**Searching crystals with the wurtzite structure for a crystal with a wanted band gap**

We search 11 crystals with the wurtzite structure for one with a band gap of 3.241 eV (to within 0.070 eV), calculating candidates one by one with G0W0@LDA in ABINIT 10.8.3. The crystal structures were relaxed beforehand with PBEsol. The candidates and their known mean atomic mass are as follows.

```
candidate,mean atomic mass (u)
BP,20.9
SnC,65.4
ZnS,48.7
BAs,42.9
SiC,20.0
GaAs,72.3
AlP,29.0
GaN,41.9
AlSb,74.4
AgH,54.4
AgCl,71.7
```

Since earlier results for crystals with the wurtzite structure mostly pair a higher mean atomic mass with a smaller band gap, we choose candidates accordingly. The first candidate is GaAs, with a band gap of 0.957 eV. The value is too low, and BP, having a lower mean atomic mass of 20.9 u, is therefore examined. It gives 1.812 eV. The result is below the target. Next is SiC, with a lower mean atomic mass of 20.0 u, giving 3.191 eV. That matches the target of 3.241 eV, so this is the crystal sought.